**Solving for the biaxial strain in the (0001) plane at which SnS2 (CdI2 type) reaches a target density**

The target is a density of 4.464 g/cm³ for SnS2 (CdI2 type), within 0.005 g/cm³. The setting to vary is the biaxial strain in the (0001) plane. Each run uses PBE+D3(BJ) in Quantum ESPRESSO 7.5. Only the following settings can be computed: -1, -0.5, 0, +0.5 and +1 %.

The first run is at 0 %. It gives 4.486 g/cm³. The value so far is too high. We know that stretching a crystal usually lowers its density. The next setting is therefore +0.5 %. It gives 4.463 g/cm³. This meets the target. The answer is +0.5 %, with 4.463 g/cm³. The search took two runs. Between the runs, the value would be exactly 4.464 g/cm³ near +0.478 %.